Which biaxial strain in the (001) plane gives Sc2InN3 (C2/m) the wanted band gap

To find the biaxial strain in the (001) plane at which the band gap of Sc2InN3 (C2/m) is 0.709 eV, within 0.006 eV, I ran a series of calculations with LDA in SIESTA. I should add that I can only run the calculations at -2.4, -1.6, -0.8 and 0 % and at nothing in between.

At 0 %, the first calculation came out at 0.741 eV.

Because the run at the end of the range already gave too high a value, the remaining candidates all lay on one side of it. Of those, -0.8 % was next, and it gave 0.706 eV.

This run, at -0.8 %, gave 0.706 eV, which is close enough to 0.709 eV, and so two runs were enough.

Exactly 0.709 eV would lie at about -0.731 %, going by an interpolation between the runs.